Screening crystals that contain iron by maximum zone-centre phonon frequency without LO shift

Which of 9 crystals that contain iron has a maximum zone-centre phonon frequency without LO shift of 248.1 cm⁻¹, within 9.0 cm⁻¹? To answer this, SevenNet-l3i5 calculations in SevenNet were run for one candidate at a time.

The mean atomic mass of each candidate was already known and is listed below.

| candidate | mean atomic mass (u) |
|---|---|
| Sr3ZnFe2O6 (P4/mmm) | 45 |
| Fe2Ni2Pd3Pt (Pmm2) | 93 |
| MnFe2Ni5Pt4 (Pmmm) | 103 |
| FeCoNiPd (Pmmm) | 70 |
| Fe7NiN2 (P4/mmm) | 48 |
| MnCdFePb (P4mm) | 108 |
| Fe6CoPt (P4/mmm) | 74 |
| Fe3CoNi8 (Pmmm) | 58 |
| Cs2NaFeF6 (Fm-3m) | 46 |

For crystals that contain iron, earlier results indicated that the maximum zone-centre phonon frequency without LO shift was mostly lower when the mean atomic mass was higher. Candidates were picked on that basis.

1. The first calculation, for MnFe2Ni5Pt4, returned 236.3 cm⁻¹.
2. The result lay below the target. The next candidate, Fe2Ni2Pd3Pt, had a lower mean atomic mass (93 u) and gave 254.7 cm⁻¹.

With this result inside the tolerance, the crystal was identified and no further candidates were examined. The search used two runs.